Finding a crystal with a wanted minimum direct gap among crystals of four elements

There are 12 crystals of four elements to choose from, and the one wanted has a minimum direct gap of 0.698 eV, to within 0.020 eV. Its minimum direct gap is found by calculations with rev-vdW-DF2 in Quantum ESPRESSO, done for one candidate after another. Earlier calculations give the formation energy for every candidate, as shown in the following table.

| candidate | formation energy (eV/atom) |
|---|---|
| GeBi2P2I2 (R-3m) | -0.2101 |
| AlB3PN3 (Imm2) | -0.8299 |
| CuAgSi4N6 (P-6m2) | -0.5644 |
| GeSnBi4Te8 (C2/m) | -0.2181 |
| PtSnSe2S2 (Pm) | -0.4339 |
| Sr2Sn2As3Cl3 (Cm) | -1.1429 |
| Ge4SnTe2S3 (R3m) | -0.2744 |
| Ge2Sn2TeS3 (Pm) | -0.3583 |
| SnBiSbTe4 (P2_1/m) | -0.2135 |
| WMo3Te6Se2 (P-6m2) | -0.2635 |
| W2Mo2Te3Se5 (P3m1) | -0.4061 |
| Ge6Sn2Se5S3 (Pm) | -0.3482 |

Among crystals of four elements, the minimum direct gap has mostly been found to decrease as the formation energy becomes higher in earlier results, so this helped decide which candidate to try next. Starting with SnBiSbTe4, the minimum direct gap comes out as 0.231 eV. The value is too low. The next choice is therefore PtSnSe2S2, which has a lower formation energy of -0.4339 eV/atom, and its result is 0.688 eV. This matches the target of 0.698 eV within the tolerance, so the search among the crystals ends here.